For SiGe (Pnma), the thickness of a hydrogen-capped film with (100) faces that gives an ionisation energy of 4.329 eV, within 0.008 eV, is sought with PBE calculations in VASP. Available settings for runs: 9.8, 13.1, 16.3 and 19.6 Å, and none in between.

A first calculation at 13.1 Å yields 4.373 eV.

The value exceeds the target, and the right direction is not yet clear. At 9.8 Å, the result is 4.451 eV.

The last step went the wrong way, so 16.3 Å, on the other side, is next. It gives 4.325 eV.

This is within tolerance of the target, 4.329 eV, and the search ends after three runs.